Using r2SCAN in VASP 6.6.1, we seek the share of Ni replaced by Pt for which the density of states near the Fermi level of Al3Ni2Ru (Cmmm) comes to 0.39 states/eV per atom, allowing a tolerance of 0.01 states/eV per atom. Only the settings 0, 25, 50, 75 and 100 % were available for the calculations, and any answer must be drawn from them.

The first run, at 25 %, gives 0.37 states/eV per atom. The result lies below the target, and with only one run the direction is unknown, so a second run follows at 75 %, giving 0.34 states/eV per atom. Since the last change took the result further from the target, we try 0 % on the other side and obtain 0.39 states/eV per atom. This meets the target of 0.39 states/eV per atom within the tolerance, and the search stops.